For LaTiAlSnO6 (F-43m), which strain along [001] under uniaxial stress brings the density to 6.398 g/cm³, within 0.004 g/cm³? We calculate it with PBEsol, using VASP 6.6.1. The available runs are at -3.6, -2.4, -1.2 and 0 % only.

Starting from 0 %, we obtain 6.313 g/cm³. So far the result is too low. The physics helps here: stretching a crystal usually lowers its density. Following that, we run -2.4 % and obtain 6.372 g/cm³.

From the last two runs, a straight line gives about -3.5 %. Closest available is -3.6 %, which gives 6.401 g/cm³. That is within the tolerance, so the search stops here.